We search 12 crystals that contain molybdenum for a density of 17.9 g/cm³ within 0.4 g/cm³, running PBEsol in VASP on one candidate after another.

Each candidate's mean atomic mass is already known and appears below.

| candidate | mean atomic mass (u) |
|---|---|
| ZrHf2MoN4 (P4mm) | 75 |
| MoAs2 (C2/m) | 82 |
| W5Mo (Cmmm) | 169 |
| MoSnO5 (Pm) | 42 |
| Mo2AsP (Pmm2) | 74 |
| Ag2Mo (Immm) | 104 |
| NbMoSiC (Pmm2) | 57 |
| VMo2Si2N5 (R3m) | 37 |
| TiTa2Co8Mo (P3m1) | 81 |
| MoTeS (F-43m) | 85 |
| Ta3Mo (P4/mmm) | 160 |
| HfMoN2 (P-3m1) | 76 |

Earlier results show a trend within crystals that contain molybdenum. A higher mean atomic mass mostly comes with a higher density, which points to the next candidate.

We start with ZrHf2MoN4, which gives 11.2 g/cm³. The value undershoots, so we select Ta3Mo, whose mean atomic mass of 160 u is higher. This gives 15.6 g/cm³. Too low. The next choice is W5Mo, with a higher mean atomic mass of 169 u, and it returns 17.9 g/cm³. This crystal fits the target of 17.9 g/cm³, and the search stops here.